The target is a mean nearest-neighbour distance of 2.7260 Å, within 0.0400 Å. The candidates are 15 crystals of three elements. They are calculated one after the other with PBE in CP2K 2026.2. Each candidate's mean atomic mass is already available. The table shows it:

```
candidate         structure  mean atomic mass (u)
ZrTiO4                P-3m1                 33.85
Zn4Se3S               P-43m                 66.31
Ti3Al3Ru2              Pmm2                 53.34
GaAl3As4               P3m1                 56.29
CaSeO4               I4_1/a                 30.51
YTaO4              I4_1/amd                 55.64
TiPbS3     cubic perovskite                 70.25
Ge3SnS4                Cmmm                 58.10
GaAlN2                P-6m2                 31.18
Co2NiSi6              P-3m1                 38.34
KIO3                    R3m                 42.80
NaRhO2                 R-3m                 39.47
Y3InN4                Pm-3m                 54.70
B5SbN6                 P3m1                 21.65
InNiPd2               F-43m                 96.59
```

Earlier results for crystals of three elements show that a higher mean atomic mass mostly goes with a larger mean nearest-neighbour distance. This guides the choice among these candidates.

B5SbN6 is calculated first and gives 1.6412 Å. The result is below the target, so we pick a crystal with a higher mean atomic mass. This is Zn4Se3S, with 66.31 u. It yields 2.4253 Å. Below target. We move to a higher mean atomic mass and calculate TiPbS3, at 70.25 u. This gives 2.5865 Å. Too low. Next comes InNiPd2, whose mean atomic mass is higher at 96.59 u. Its result is 2.7287 Å. This is within the tolerance. The search is complete.